## Tuning the lattice parameter a of In2SeS (P6_3mc) through the pressure

This part of the report searches for the pressure that gives In2SeS (P6_3mc) a lattice parameter a of 3.934 Å, within 0.006 Å, based on calculations with PET-OMat-S+D3(BJ) in UPET 0.3.1. Only the settings 0, 1, 2 and 4 GPa were available for the runs.

The search begins at 0 GPa, where the result is 3.966 Å. It is known that pressure usually shortens the lattice parameters. As the current value was too high, this pointed towards 1 GPa, and that run returned 3.935 Å. Since this result lies within the tolerance, the search was complete after two runs.